Be2C (antifluorite): the strain along [111] under uniaxial stress that gives a wanted volume per atom

We searched for the strain along [111] under uniaxial stress that brings the volume per atom of Be2C (antifluorite) to 6.664 Å³ within 0.006 Å³, using PBEsol in VASP. No setting other than -2.25, -1.5, -0.75 and 0 % can be run.

At 0 %, the starting value is 6.698 Å³.
Because stretching a crystal usually gives it more volume, a result that is too high points to −1.5 %. That run gives 6.621 Å³.
From a straight line through the last two runs, the estimate is −0.66 %. The run at −0.75 %, nearest to it, gives 6.660 Å³.
That matches 6.664 Å³ within tolerance, so the search stops here, after three runs.